Using SevenNet-l3i5 in SevenNet, we look for the strain along [110] under uniaxial stress that gives ScRu (CsCl type) a transverse strain of 0.53 %, within 0.10 %. We are restricted to the settings -3, -1.5, +1.5 and +3 %, since these are the only ones for which calculations can be run.

Starting at +1.5 %, we find −0.56 %.

The value so far is too low. Since a crystal that is stretched in one direction usually shrinks across it, the next setting lies on the side that corrects this, and it is −1.5 %. It gives 0.59 %.

That is within the tolerance, and the search stops here.

Exactly 0.53 % would lie, by interpolation between the runs, at about −1.34 %.